**Matching a required transverse speed of sound within crystals of space group R-3m**

The aim is to find which of 12 crystals of space group R-3m has a transverse speed of sound of 1.1 km/s, to within 0.2 km/s. The transverse speed of sound is calculated for one candidate at a time with SevenNet-l3i5 in SevenNet.

For each candidate, the mean atomic mass is known in advance:

```
candidate	mean atomic mass (u)
MgZnO2	30.4
Ti4AlN5	28.8
Mg4Zn3O7	29.0
RbBiF4	61.7
Al4NiRu	44.6
Mg3ZnSi4N8	22.7
Sn2SeO3	60.7
Ge2TeS3	61.5
LiMg2Au	63.1
In2CO	64.4
AlCuO2	30.6
NiRuGe4	75.0
```

In earlier results for crystals of space group R-3m, those with a higher mean atomic mass have mostly had a lower transverse speed of sound. This trend, which holds for crystals of space group R-3m, is used to guide the choice.

The first calculation, for Mg4Zn3O7, gives a transverse speed of sound of 4.0 km/s. As the result is too high, the search moves to a higher mean atomic mass, choosing In2CO (64.4 u). This gives 2.1 km/s. Since this lies above the target, the next candidate is NiRuGe4, with a higher mean atomic mass of 75.0 u. It gives 1.0 km/s. The search is complete after three runs, as this is the crystal sought.